The question here is which of 11 crystals that contain scandium has a transverse speed of sound of 5.3 km/s, to within 0.1 km/s. We calculate the transverse speed of sound for one candidate at a time with PET-OMAD-S in UPET.

Below, each candidate is listed with its known mean atomic mass.

```json
[
  {"candidate": "ScHfB4", "structure": "Pmmm", "mean atomic mass (u)": 44.4},
  {"candidate": "SrScB4C4", "structure": "P4/m", "mean atomic mass (u)": 22.4},
  {"candidate": "ScRh", "structure": "CsCl type", "mean atomic mass (u)": 73.9},
  {"candidate": "YSc2GaN4", "structure": "I4/mmm", "mean atomic mass (u)": 38.1},
  {"candidate": "Sc4Se3N", "structure": "Pm-3m", "mean atomic mass (u)": 53.8},
  {"candidate": "LuMg3Sc2", "structure": "P-3m1", "mean atomic mass (u)": 56.3},
  {"candidate": "YScS2", "structure": "P4/mmm", "mean atomic mass (u)": 49.5},
  {"candidate": "YSc2N3", "structure": "Immm", "mean atomic mass (u)": 36.8},
  {"candidate": "ScAl3Ir4", "structure": "Im-3m", "mean atomic mass (u)": 111.8},
  {"candidate": "Y2ScInN4", "structure": "Cm", "mean atomic mass (u)": 49.2},
  {"candidate": "Sc3Al3Ga2N8", "structure": "Cmm2", "mean atomic mass (u)": 29.2}
]
```

Earlier results for crystals that contain scandium show that those with a higher mean atomic mass mostly have a lower transverse speed of sound, which guides the choice. Starting with YScS2, the result is 3.3 km/s. The value falls short of the target, which points to a lower mean atomic mass. The next candidate is SrScB4C4, with 22.4 u, giving 5.3 km/s. This is the crystal in question, found after two runs.